This section asks which pressure gives Ni3Sn4 (C2/m) a change in volume per atom of −9.644 %, within 0.400 %. Each run is an r2SCAN calculation in the unnamed code. Runs are only possible at the following settings: 5, 10, 15 and 20 GPa.

At 5 GPa, the starting point, the result is −3.969 %.

Next came 15 GPa, which gave −9.834 %. It was chosen because the first run, made at the outermost setting, had produced a value that was too high, leaving only the settings on one side.

Since this lies within the tolerance, no further runs are needed.